**SiO2 (rutile): setting the band gap by biaxial strain in the (001) plane**

The question is which biaxial strain in the (001) plane brings the band gap of SiO2 (rutile) to 5.3 eV, within 0.1 eV. Calculations with r2SCAN in Quantum ESPRESSO answer it. The structures were relaxed beforehand with PBE. The set of possible settings is limited to -1.5, 0, +1.5 and +3 %.

The search starts at 0 %. The result is 5.7 eV.
Too high. A probe at +1.5 % is needed to find the direction. It yields 5.5 eV.
A straight line through the last two results points to roughly +3.0 %. The next run uses +3 %, the nearest setting. It yields 5.3 eV.
The result lies within the tolerance. No further runs are needed.